### Finding the strain along [001] under uniaxial stress that gives Ta2MoC3 (C2/m) a chosen uniaxial stress

The aim is to find the strain along [001] under uniaxial stress at which Ta2MoC3 (C2/m) has a uniaxial stress of -3.942 GPa, within 0.700 GPa. Each run is a PBEsol calculation in VASP 6.6.1. Only -1.5, -0.75, +0.75 and +1.5 % are possible as settings for the runs.

At +1.5 %, the first value is 7.095 GPa. So far the result is too high. It is known that more stretching needs more tensile stress. This points to +0.75 % as the next setting, which gives 3.602 GPa. A straight line through the last two points crosses the target at about -0.87 %. Of the available settings, -0.75 % is nearest. It gives -3.625 GPa. This result is close enough to the target, so no further run is needed.